Our task concerns Si (C2/m). We look for the share of Si replaced by Al at which its distance to the site's neighbours is 2.4365 Å, within 0.0007 Å. The calculations use r2SCAN and run in the unnamed plane-wave code. Keep in mind that only a few settings are available. They are 0, 2.08, 3.12 and 6.25 %.

At 0 %, the first calculation yields 2.3629 Å. A result that is too low at the outermost setting leaves only one direction open. The subsequent run therefore used 2.08 %, for which the value was 2.4369 Å. This value lies within the tolerance. The search ends after two runs.